Here the search runs over 9 films with (010) faces: the aim is an electron affinity of 4.720 eV, within 0.090 eV, and each candidate is calculated on its own with PBE in VASP.

Previous calculations supply the band gap of all the candidates, gathered in the table below.

| candidate | crystal structure | film | band gap (eV) |
|---|---|---|---|
| Ga3InAs4(010) | Cm | 6.2 Å | 0.910 |
| Al3BP4(010) | Cm | 5.6 Å | 0.746 |
| Ba2LaNbO6(010) | C2/m | 12.3 Å | 2.487 |
| BaSnS2(010) | P2_1/c | 12.5 Å | 1.861 |
| AlGaInAs3(010) | Imm2 | 8.3 Å | 1.075 |
| AlGa2P3(010) | – | 12 Å, P at the surface | 1.200 |
| Al2Ga2InAs5(010) | Cm | 8.2 Å | 1.165 |
| RbAuBr3(010) | C2/m | 14.9 Å | 0.938 |
| Mg2ZnO3(010) | C2/m | 13.6 Å | 1.595 |

Earlier results for films with (010) faces show that those with a larger band gap mostly have a smaller electron affinity, which helps to guide the choice.

1. For Mg2ZnO3(010), the first crystal calculated, the electron affinity is 3.558 eV.
2. Too low, so we turn to a smaller band gap, choosing Ga3InAs4(010) (0.910 eV), which gives 4.350 eV.
3. That is too low, so the next candidate should have a smaller band gap: Al3BP4(010), with 0.746 eV. It gives 4.774 eV.

This crystal is the one the search set out to find.